At which biaxial strain in the (0001) plane does the band gap of BeGeS3 (R3m) reach 0.62 eV, within 0.01 eV? PBE+D3(BJ) calculations in Quantum ESPRESSO answer this. No setting other than -2.4, -1.6, -0.8 and 0 % can be run.

At 0 %, the first result is 0.70 eV. The first run used an end setting of the range and its result was too high, so only settings on one side remain. The next is -1.6 %, which gives 0.62 eV. That meets the target 0.62 eV within the tolerance. Search complete after two runs.